## Which of the crystals that contain titanium has the wanted density of states near the Fermi level

Among 13 crystals that contain titanium, we look for a density of states near the Fermi level of 0.737 states/eV per atom, within 0.040 states/eV per atom. Calculations with PBE in GPAW 26.7.0 handle one candidate at a time. Each candidate's volume per atom is already known from past calculations. The table gathers them in one place.

| candidate | volume per atom (Å³) |
|---|---|
| ZrHfTiN3 (P3m1) | 11.18 |
| ZrTiSiGe (Pmm2) | 17.27 |
| Y2TiGe2 (P4/mbm) | 21.87 |
| TiVGe2 (Immm) | 15.36 |
| TiAl3 (P4/mmm) | 16.51 |
| Ti2VWSi4 (Pmm2) | 14.52 |
| TiNb2N3 (P-3m1) | 10.35 |
| TiTaSi2Ge2 (F222) | 15.36 |
| TiIr (CsCl type) | 15.17 |
| TiTaSi4 (F222) | 14.48 |
| TiTaCu2 (Pmm2) | 15.06 |
| Ti2Ag (P6_3/mmc) | 17.60 |
| TiVSiGe (Pmm2) | 14.84 |

Past calculations on crystals that contain titanium point to a trend. A larger volume per atom mostly comes with a higher density of states near the Fermi level. This guides the choice of candidates.

First up is TiVGe2, with a result of 0.614 states/eV per atom. That is too low, so the next candidate should have a larger volume per atom. The choice is TiAl3, whose volume per atom is 16.51 Å³. It gives 0.762 states/eV per atom. That result is close enough to the target of 0.737 states/eV per atom. The search ends with this crystal.